## Adjustment of the share of Se replaced by Te to reach a chosen lattice parameter c for HfSe2 (CdI2 type)

Target: a lattice parameter c of 6.568 Å for HfSe2 (CdI2 type), within 0.030 Å. The setting varied is share of Se replaced by Te, and each run is carried out with r2SCAN+D3(BJ) in the unnamed plane-wave code. Calculations can be carried out only at 0, 25, 50, 75 and 100 %, so any answer is restricted to these settings.

The search begins with a run at 75 %. The result is 6.685 Å. Too high. A single run cannot indicate the direction of change, so we try 25 % next, which gives 6.425 Å. A straight line through the last two runs reaches the target at about 52 %. The nearest available setting is 50 %, which gives 6.568 Å. This meets the target of 6.568 Å within the tolerance, which concludes the search.

For reference, the runs are tabulated below in the sequence in which they were made.

\begin{tabular}{lr}
\hline
share replaced (\%) & c (Å) \\
\hline
75 & 6.685 \\
25 & 6.425 \\
50 & 6.568 \\
\hline
\end{tabular}